NaMgHBr2 (Pmmm): locating the pressure that yields a chosen minimum direct gap

The question is at which pressure the minimum direct gap of NaMgHBr2 (Pmmm) reaches 4.78 eV, within 0.01 eV. Calculations with r2SCAN in VASP are used to answer it. The structures used here are those obtained from a relaxation with PBEsol. It should be recorded that runs were possible at 0, 0.5, 1, 1.5 and 2 GPa and at no other settings.

The initial run at 0 GPa returned 4.73 eV. Because the first run was made at the extreme setting and its result was too low, the search can proceed in one direction only. The run at 1 GPa followed and gave 4.82 eV. A straight line through the last two runs reaches the target at about 0.56 GPa. The nearest available setting, 0.5 GPa, gave 4.78 eV. This result falls within the accepted tolerance around the target of 4.78 eV. No further setting was tested.